## Screening crystals of space group P4/mmm that contain oxygen for a target maximum atomic spin moment

Sought among 9 crystals of space group P4/mmm that contain oxygen: a maximum atomic spin moment of 3.1 μB, within 0.1 μB. Candidates are calculated one at a time with LAK in VASP 6.6.1. Before these calculations, all structures were relaxed with PBE.

Known densities of states near the Fermi level of the candidates, taken from earlier calculations, are listed below.

| candidate | DOS within 0.2 eV of the Fermi level (states/eV per atom) |
|---|---|
| SrFeCO2 | 0.2 |
| Ca2NbFeO6 | 0.1 |
| Ba2TaFeO6 | 0.1 |
| BaFeCO2 | 0.2 |
| CaFeCO2 | 0.2 |
| PrTiSO2 | 0.8 |
| LaTiTeO2 | 0.4 |
| Sr2Co2O5 | 0.4 |
| Sr2Ni2O5 | 0.6 |

In earlier results for crystals of space group P4/mmm that contain oxygen, densities of states near the Fermi level and maximum atomic spin moments mostly move in opposite directions: a higher density of states near the Fermi level usually means a smaller maximum atomic spin moment. This guides the choice.

First candidate: Sr2Ni2O5, 1.5 μB.

Since the target is undershot, the next candidate is SrFeCO2, whose density of states near the Fermi level is lower at 0.2 states/eV per atom, and it returns 3.1 μB.

Close enough to 3.1 μB, so this is the crystal sought.